Which number of layers gives ZrSeS (P-3m1) a band gap of 1.340 eV, within 0.008 eV? Runs with HSE06 in VASP are carried out until this is settled. Structural relaxation was carried out beforehand, with PBE+D3(BJ). The setup permits calculations at 1, 2, 3 and 4 layers, and no other values can be chosen.

We begin at 3 layers and obtain 1.196 eV. This is too low. Since a single run does not show in which direction to proceed, a second run is made at 4 layers. It gives 1.179 eV. Since the previous step led away from the target, the next calculation is made at 2 layers, with the result 1.252 eV. Since the previous step did not go far enough, the search continues at 1 layer, with the result 1.342 eV. With this value the target of 1.340 eV is met within the tolerance, and the search is finished.